FeCo (CsCl type): adjusting thickness of a film with (110) faces to obtain a required density of states near the Fermi level

This brief records a search for the thickness of a film with (110) faces that brings the density of states near the Fermi level of FeCo (CsCl type) to 0.73 states/eV per atom, to within 0.01 states/eV per atom, using PBEsol as implemented in GPAW. Calculations are available only at the following settings: 4, 5.9, 7.9 and 9.9 Å.

The run at 4 Å returns 0.81 states/eV per atom. An extreme setting was used for the first run, and the resulting value exceeded the target. The remaining settings all lie on one side of it. Of these, 5.9 Å came next and gave 0.73 states/eV per atom. The search is complete after two runs: 5.9 Å gives 0.73 states/eV per atom, meeting the target.